# Searching crystals with the zinc-blende structure for a wanted bulk modulus

The task: among 12 crystals with the zinc-blende structure, find a crystal with a bulk modulus of 194 GPa, within 4 GPa. VASP with r2SCAN+rVV10 calculates one candidate after another. For each candidate, the volume per atom is already known from earlier calculations:

```
candidate  volume per atom (Å³)
GaN                        11.4
SiGe                       21.2
ScN                        14.5
YN                         18.2
ZrC                        16.4
SnC                        16.0
GeC                        12.0
BP                         11.6
SiC                        10.3
HfC                        15.8
InN                        15.5
CdSe                       28.6
```

Earlier results for crystals with the zinc-blende structure show that those with a larger volume per atom mostly have a lower bulk modulus, and this guides the choice of the next candidate.

The search starts with SiGe, whose bulk modulus comes out as 88 GPa. The value falls short, so the search moves to a smaller volume per atom. SiC, at 10.3 Å³, returns 229 GPa. Joining the last two results by a straight line, we expect the target at a volume per atom of about 13.0 Å³. GeC, at 12.0 Å³, lies nearest and gives 198 GPa. This crystal is therefore the one the search looks for.